### Finding a crystal with a chosen density among crystals of space group Cm

This section searches 13 crystals of space group Cm for a density of 6.16 g/cm³, with a tolerance of 0.10 g/cm³. The density is calculated for each candidate in turn, with LDA in CP2K.

The candidates and their known mean atomic mass are as follows:

```
candidate	mean atomic mass (u)
YScGa2N4	41.17
AlGa2In3P6	58.06
Ga3InAsP3	61.48
Mo3Se5S	79.42
In7As2P3N2	76.75
Cu4HgSe2S3	70.89
Ga6Sb5As	91.84
MgCdHgO3	64.22
Si6GeSn	44.98
Al7As2P3N2	32.83
Ga5InN6	45.62
Ga7As2P3N2	54.20
Al4GaBN6	22.71
```

Earlier results for crystals of space group Cm show that those with a higher mean atomic mass mostly have a higher density. This guides the choice of the next candidate. The search starts with Mo3Se5S, whose density comes out as 6.87 g/cm³. That is too high, so a crystal with a lower mean atomic mass comes next: Cu4HgSe2S3, whose mean atomic mass is 70.89 u. It gives 6.24 g/cm³. With this result the target is met, and the search among the crystals is complete.